Worked example: the biaxial strain in the (0001) plane at which Ga4C (R-3m) reaches a given volume per atom

Here the biaxial strain in the (0001) plane is varied until the volume per atom of Ga4C (R-3m) lies within 0.03 Å³ of 18.47 Å³. Every run uses r2SCAN and the program GPAW. Only the settings -1, -0.5, 0, +0.5 and +1 % can be computed. Intermediate values are not available.

The first run, at +0.5 %, gives 18.91 Å³. It is known that stretching a crystal usually gives it more volume. With the present result too high, that points us towards 0 %, and the calculation there gives 18.77 Å³. Drawing a straight line through the two most recent results, we expect the target near -1.07 %. We therefore run at -1 %, the closest setting to hand, and obtain 18.49 Å³. The value is now close enough to 18.47 Å³, and no further runs are needed.

The table that follows lists each run in turn, in the order in which it was made.

\begin{tabular}{lr}
\hline
strain (\%) & volume per atom (Å³) \\
\hline
0.5 & 18.91 \\
0 & 18.77 \\
-1 & 18.49 \\
\hline
\end{tabular}